## Screening crystals of space group Cmm2 that contain molybdenum by density of states near the Fermi level

Using PBEsol in VASP, I calculate the density of states near the Fermi level of one candidate at a time until one of 13 crystals of space group Cmm2 that contain molybdenum reaches 0.649 states/eV per atom, within 0.020 states/eV per atom. Earlier calculations give the mean nearest-neighbour distance of each candidate, listed in the table below.

| candidate | mean nearest-neighbour distance (Å) |
|---|---|
| NbMo | 2.725 |
| NbW2Mo | 2.718 |
| TiTaMo2 | 2.681 |
| TaNbMo2 | 2.703 |
| Ta2NbMoC4 | 2.219 |
| TaWMo2 | 2.708 |
| Zr2V3W4Mo | 2.607 |
| Hf2NbMoC4 | 2.217 |
| TaW2Mo | 2.718 |
| Ta2W3Mo | 2.724 |
| NiWMo2 | 2.560 |
| Ti2NbMoC4 | 2.171 |
| TaW2Mo3 | 2.710 |

Among crystals of space group Cmm2 that contain molybdenum, a larger mean nearest-neighbour distance mostly goes with a lower density of states near the Fermi level, as earlier results show. This tells me which candidate to try. First I calculate TaW2Mo3, which gives 0.469 states/eV per atom. Too low, so the next candidate should have a smaller mean nearest-neighbour distance. I pick Zr2V3W4Mo, with 2.607 Å, which gives 0.956 states/eV per atom. A straight line through the last two results puts the target at a mean nearest-neighbour distance of about 2.672 Å. Of the crystals left, TiTaMo2 comes nearest, with 2.681 Å, and it gives 1.091 states/eV per atom. I expected TiTaMo2 to come closer, but its result moved away from the target. The mean nearest-neighbour distance is clearly not all that counts, so I continue. Since the value is too high, I choose a crystal with a larger mean nearest-neighbour distance, namely TaWMo2 at 2.708 Å. Its result is 0.433 states/eV per atom. The value falls short of the target, so I move to TaNbMo2, whose mean nearest-neighbour distance of 2.703 Å is smaller. The calculation gives 0.641 states/eV per atom. This candidate is the one I wanted, found after five runs.